## Adjustment of the effective electron mass of Al3In2P5 (Imm2) by variation of the share of P replaced by As

The effective electron mass of Al3In2P5 (Imm2) is to be brought to 0.061 mₑ, within 0.006 mₑ, by choice of the share of P replaced by As. Runs at several settings are calculated with PBEsol in the unnamed code. Runs may be carried out at 40, 60, 80 and 100 %, and at no other settings.

At 40 %, a value of 0.335 mₑ is found in the first run. Too high a value was returned by the first run, made at an extreme setting. This left settings on a single side, of which 60 % was taken next. It gave 0.331 mₑ. The value moved toward the target without reaching it. Going further, to 80 %, gives 0.076 mₑ. The search is continued in the same direction, to 100 %. This gives 0.061 mₑ. Since the tolerance is satisfied, the search stops at this point, after four runs.